Finding the pressure at which Mg2Ge (antifluorite) reaches a target volume per atom

Calculations with PET-MAD-S 1.6 in UPET were used to determine the pressure at which Mg2Ge (antifluorite) attains a volume per atom of 21.412 Å³, within 0.040 Å³. Only the settings 0, 0.5, 1 and 1.5 GPa are accessible in the present set of runs.

A first calculation at 0 GPa results in 21.510 Å³.

At this stage the result was too high. It is known that pressure lowers the volume per atom, so 0.5 GPa was chosen next, giving 21.319 Å³. Linear interpolation between the results for the adjacent settings 0 GPa and 0.5 GPa reaches the target of 21.412 Å³ at about 0.26 GPa, but no available setting lies there. Both results fall outside the tolerance, and the closer one, 21.319 Å³, belongs to 0.5 GPa.